The task is to find which of 15 films that contain strontium has an ionisation energy of 4.25 eV, give or take 0.20 eV. Each candidate is calculated in turn with HSE06@PBE, using GPAW. These calculations start from structures that had already been relaxed, using PBEsol rather than the method applied here. Previous calculations have established the band gap of every candidate. These values are collected in the following table.

| candidate | crystal structure | film | band gap (eV) |
|---|---|---|---|
| BaSrTe2(110) | – | 10 Å, Sr at the surface | 2.39 |
| RbSrCO3F(11-20) | – | 8 Å, O at the surface | 5.23 |
| SrCa3O4(010) | C2/m | 6.9 Å | 3.53 |
| SrZnO2(001) | Pnma | 16.9 Å | 3.69 |
| SrZnCdAs2(11-20) | P3m1 | 8.6 Å | 1.20 |
| CsSrCl3(110) | Cmcm | 4.1 Å | 5.46 |
| BaSrPI(11-20) | R3m | 9.2 Å | 1.96 |
| Sr2MgH6(10-10) | – | 9 Å, H at the surface | 2.42 |
| SrO(001) | rock salt | 10.3 Å | 3.79 |
| Sr2MgH5I(10-10) | – | 9 Å, I at the surface | 3.02 |
| SrCaF4(11-20) | R-3m | 5.9 Å | 7.30 |
| SrCd2As2(10-11) | P-3m1 | 3.4 Å | 1.38 |
| SrSO3(010) | P2_1/m | 7.9 Å | 5.32 |
| SrCaSn(010) | Pnma | 10.3 Å | 0.55 |
| SrBrF(100) | P4/nmm | 10.5 Å | 5.33 |

Previous results for films that contain strontium point to a pattern. Those with a larger band gap tend to have a higher ionisation energy, and this pattern steers the search.

1. The first candidate is SrBrF(100), whose ionisation energy comes out at 6.64 eV.
2. To bring the value down toward the target, we take BaSrTe2(110), with a smaller band gap of 2.39 eV. Its result is 4.81 eV.
3. A straight line through the last two results puts the target at a band gap of about 1.49 eV. Of the candidates left, SrCd2As2(10-11) comes nearest (1.38 eV), and it gives 4.24 eV.

That result lies within the tolerance, which makes this crystal the one being sought. The search ends after three runs.